Finding the pressure at which the density of MnNiRhSn (F-43m) is 10.02 g/cm³, within 0.04 g/cm³, took several SevenNet-0 calculations in SevenNet, which I describe below. The settings open to us are 0, 5, 10, 15 and 20 GPa, and no other values can be run.

My starting point was 0 GPa, and the result there was 9.38 g/cm³. Since the value was too low and pressure raises the density, the sensible next step was 5 GPa. It gave 9.65 g/cm³. On a straight line through the previous two points the target falls at about 11.9 GPa. Taking the nearest setting, 10 GPa, gave 9.90 g/cm³. Going on in the same direction, to 15 GPa, seemed the natural next step, since the last one had not gone far enough. The result there was 10.12 g/cm³. The search ended without a match. The target of 10.02 g/cm³ lies between the results for the neighbouring settings 10 GPa and 15 GPa, but neither comes within the tolerance. 15 GPa is the closer one, giving 10.12 g/cm³. Interpolating linearly between the two, the target would be reached at about 12.7 GPa.